# Matching a prescribed band gap within a set of crystals of space group Pa-3

The aim is a band gap of 1.622 eV (within 0.200 eV) among 10 crystals of space group Pa-3. HSE06@PBE calculations in GPAW 26.7.0 treat one candidate at a time. Geometry relaxation had been carried out with r2SCAN before these calculations.

Below, the candidates are listed with their known mean atomic mass.

```
candidate  mean atomic mass (u)
RuS2                       55.1
SnS2O6                     31.0
SnSe2O6                    41.4
RuSe2                      86.3
AlAs                       51.0
AlHO2                      15.0
SnTe2O6                    52.2
MgTe2                      93.2
MgF2                       20.8
HfO2                       70.2
```

Earlier results for crystals of space group Pa-3 indicate that those with a higher mean atomic mass mostly have a smaller band gap, which is used to guide the search.

The first candidate, AlHO2, gives a band gap of 7.409 eV. A higher mean atomic mass is needed, and RuS2 (55.1 u) is calculated next, returning 1.686 eV. Since this agrees with the target of 1.622 eV, the search ends with this crystal.